You wanted to know what biaxial strain in the (0001) plane brings the band gap of Si3Ge (R3m) to 0.30 eV, give or take 0.05 eV. I ran revPBE calculations in ABINIT to find out. For the geometries, I used structures that had been relaxed with PBE beforehand. Bear in mind that the only settings available for runs are 0, +1.5, +3 and +4.5 %.

A first calculation at 0 % came out at 0.61 eV. The first run used a setting at one end of the range, and its result was too high. That leaves only the settings on one side, so I tried +3 % next, which gave 0.44 eV. A straight line through the last two runs reaches the target at about +5.5 %. The nearest available setting is +4.5 %, which gave 0.20 eV. None of the available settings gets within the tolerance. The target of 0.30 eV sits between the results for +3 % and +4.5 %, adjacent settings, and the better of them is +4.5 % with 0.20 eV. A linear interpolation suggests the target would be reached at about +3.9 %.